At which pressure does the lattice parameter a of SiGe (zinc blende) come to 5.416 Å, within 0.006 Å? We answer this with LDA calculations in the unnamed plane-wave code. Only the settings 0, 2, 4 and 6 GPa are available for runs.

We start at 2 GPa and obtain 5.456 Å. The value so far is too high. Since pressure usually shortens the lattice parameters, the next run used 6 GPa, which gave 5.386 Å. By a straight line through the last two points, the target lies near 4.3 GPa. At 4 GPa, the closest available, the result is 5.419 Å. The result meets the target of 5.416 Å within tolerance, and the search is complete.